**The biaxial strain in the (0001) plane at which SiC (R3m) reaches a given density**

Goal: the biaxial strain in the (0001) plane where SiC (R3m)'s density comes to 3.226 g/cm³, within 0.009 g/cm³. Calculations are done with r2SCAN in VASP 6.6.1. The available settings are 0, +1, +2 and +3 %, and no others.

The calculation at +1 % comes first. It gives 3.166 g/cm³. At this point the value is too low. The next setting follows from a known fact: stretching a crystal usually lowers its density. So we take 0 %. This gives 3.225 g/cm³. The value lies within the tolerance, so we stop.